Finding the biaxial strain in the (001) plane at which MgNi3C (Pm-3m) has the desired volume per atom

For MgNi3C (Pm-3m), the biaxial strain in the (001) plane is sought at which the volume per atom equals 10.407 Å³ to within 0.030 Å³. The calculations use PBEsol in the unnamed code. Runs can be carried out at the following settings only: -3.6, -2.4, -1.2 and 0 %.

At 0 %, the first calculation yields 10.734 Å³. The value obtained is too high. Physically, stretching a crystal usually gives it more volume. The search accordingly proceeds to -1.2 %, with a result of 10.562 Å³.

Drawing a straight line through the last two results places the target at about -2.3 %. The run is made at -2.4 %, the nearest setting, and gives 10.393 Å³. This agrees with the target of 10.407 Å³ within the tolerance. The search stops.